## Finding the pressure that gives NbVC2 (P-6m2) the wanted lattice parameter a

The aim is to locate the pressure for which NbVC2 (P-6m2) has a lattice parameter a of 2.8966 Å, accurate to 0.0030 Å, and UPET 0.3.1 calculations at the PET-OMat-S level serve this purpose. In practice this question can only be addressed at 0, 5, 10 and 15 GPa, since these are the only settings at which runs are possible.

The opening run is made at 0 GPa and returns 2.9481 Å. The result so far was too high, and since pressure usually shortens the lattice parameters, the next run used 10 GPa, which gave 2.9133 Å. A linear estimate based on the two latest runs gives roughly 14.8 GPa, and the calculation at the closest available setting, 15 GPa, returns 2.8969 Å. As this result falls within the tolerance around the target of 2.8966 Å, the search stopped at this point.